**Target volume per atom of Si3Ge3N8 (P-6): determination of the biaxial strain in the (0001) plane**

The biaxial strain in the (0001) plane is sought at which Si3Ge3N8 (P-6) has a volume per atom of 12.1 Å³ within 0.1 Å³. Each run is a PBE calculation in VASP. Runs can be performed at 0, +1.2, +2.4 and +3.6 % and at no other setting.

The first run, at 0 %, gives 11.6 Å³. Because stretching a crystal usually gives it more volume, a value that is too low calls for a move to +1.2 %. That setting gives 11.8 Å³.

Right direction, too short a step. The next run, further on at +3.6 %, gives 12.3 Å³. A linear estimate from the last two runs puts the target near +2.6 %. The closest setting available is +2.4 %, which gives 12.1 Å³. The result is within the tolerance, so the search stops here, after four runs.